Calculations with r2SCAN in the unnamed code, one candidate at a time, look for a formation energy of -3.57 eV/atom within 0.10 eV/atom among 12 crystals that contain lutetium. Earlier calculations give the volume per atom of each candidate:

\begin{tabular}{lr}
\hline
candidate & volume per atom (Å³) \\
\hline
LuAgSn (P-62m) & 22.514 \\
LuS (rock salt) & 19.255 \\
Lu2BiAs (P4/nmm) & 30.056 \\
LuZr2AlO7 (Imma) & 12.007 \\
LuO2 (P4/nmm) & 10.700 \\
KLuZr2O6 (Pmm2) & 14.646 \\
LuTe2 (P4/nmm) & 28.222 \\
LuScTa2O8 (I-4m2) & 13.548 \\
LuScNb2O8 (I-4m2) & 13.501 \\
Lu3Sb2S (P-3m1) & 24.979 \\
LuYAl2O6 (I-42m) & 9.920 \\
LuAlBi2O6 (P4/mmm) & 12.850 \\
\hline
\end{tabular}

For crystals that contain lutetium, earlier results link a larger volume per atom mostly to a higher formation energy. The choice of candidates follows this.

For LuScTa2O8, the first candidate, formation energy is -3.31 eV/atom. The value is above the target, so the next candidate has a smaller volume per atom. This is LuZr2AlO7 (12.007 Å³), which gives -3.24 eV/atom. For LuZr2AlO7 the value went the wrong way, so volume per atom is not the only factor. Continuing. Being too high, this led us to a candidate with a smaller volume per atom, namely LuYAl2O6 (9.920 Å³), for which the calculation gives -3.56 eV/atom. Match found after three runs: this crystal meets -3.57 eV/atom within tolerance.